## Screening of crystals that contain aluminium with respect to minimum direct gap

Among 11 crystals that contain aluminium, the one with a minimum direct gap of 1.773 eV, within 0.100 eV, was sought. The minimum direct gap was calculated for one candidate at a time at the LAK level with VASP 6.6.1. The structures used here were obtained from a preceding relaxation with PBEsol.

The mean atomic mass of each candidate, which is already known, is listed in the following table.

\begin{tabular}{lrr}
\hline
candidate & structure & mean atomic mass (u) \\
\hline
Al4GeO8 & C2/m & 23.73 \\
AlGa2N3 & C2/c & 34.74 \\
ScAlIn2N4 & R3m & 44.70 \\
AlIn2Sb3 & I-4m2 & 103.65 \\
ScAl2GaN4 & P-42m & 28.08 \\
Al4Sb3As & R3m & 68.52 \\
Al3InN4 & P3m1 & 31.47 \\
TaAlGe2O6 & P4/mmm & 44.92 \\
Al2InN3 & Immm & 35.13 \\
Ti2AlAuO6 & Pmm2 & 41.57 \\
AlCuAs2P2 & C2 & 50.39 \\
\hline
\end{tabular}

Candidates were selected with the help of earlier results for crystals that contain aluminium, which show that a higher mean atomic mass mostly coincides with a smaller minimum direct gap. A value of 2.496 eV was obtained for the first candidate, AlGa2N3. The value being above the target, the next candidate was TaAlGe2O6, which has a higher mean atomic mass (44.92 u). It gave 1.805 eV. This crystal is therefore the one that was sought, and the search was ended.